The in-plane stress of SiGe (Imm2) as a function of biaxial strain in the (001) plane

This section reports on a search for the biaxial strain in the (001) plane at which SiGe (Imm2) attains an in-plane stress of −2.592 GPa, with a tolerance of 0.300 GPa. All runs use SevenNet-0 in SevenNet. Runs are possible at -2, -1, +1 and +2 % and at no other settings.

The initial run was made at +2 % and produced 2.430 GPa. The value obtained so far is too high. Since more stretching needs more tensile stress, the next run was made at −1 %, which gives −1.276 GPa. On a straight-line estimate through the last two results, the target lies at about −2.1 %. The next run was therefore made at −2 %, the nearest possible setting, and gave −2.601 GPa. The search is therefore complete, having required three runs in total.

A summary of every run described above follows, listed in the order in which the runs were completed.

```
strain (%),in-plane stress (GPa)
2,2.430
-1,-1.276
-2,-2.601
```